We ask which of 14 films that contain carbon has an ionisation energy of 6.3 eV, within 0.2 eV. The ionisation energy is calculated with HSE06@PBE in GPAW, one candidate at a time. All calculations start from crystal structures that were first relaxed with r2SCAN. Earlier calculations provide the band gap for all of the candidates, summarised in the table that follows.

| candidate | crystal structure | film | band gap (eV) |
|---|---|---|---|
| MgCd2C3N6(010) | C2/m | 10.3 Å | 3.386 |
| CsCSN(100) | Pnma | 11.9 Å | 5.144 |
| K4HfCS6(010) | Imm2 | 11.3 Å | 2.837 |
| SrC2(110) | I4/mmm | 14.6 Å | 2.932 |
| LiBC(11-20) | P6_3/mmc | 8.2 Å | 1.768 |
| CO2(100) | P4_12_12 | 6.0 Å | 6.874 |
| NaCNO(11-20) | R3m | 6.9 Å | 5.912 |
| Al2CO(11-20) | P-6m2 | 5.2 Å | 2.690 |
| KSeCN(010) | Pbcm | 6.7 Å | 4.696 |
| LaCO(010) | C2/m | 4.0 Å | 5.032 |
| Si2GeC5(010) | Cm | 6.0 Å | 1.149 |
| Cs2PtC2(11-20) | P-3m1 | 8.6 Å | 1.349 |
| Na2PtC2(11-20) | P-3m1 | 4.5 Å | 1.548 |
| Al4CO4(110) | Cmc2_1 | 9.6 Å | 0.995 |

The choice of candidates is guided by earlier results for films that contain carbon, in which a larger band gap usually came with a higher ionisation energy.

Starting with LaCO(010), we obtain an ionisation energy of 5.8 eV.

Since the value is too low, we move to a crystal with a larger band gap, namely NaCNO(11-20) at 5.912 eV. Its result is 7.3 eV.

A straight line through the last two results puts the target at a band gap of about 5.325 eV. Among the remaining candidates, CsCSN(100) comes nearest, at 5.144 eV, and it gives 6.3 eV.

This crystal is therefore the one being looked for, and the search stops.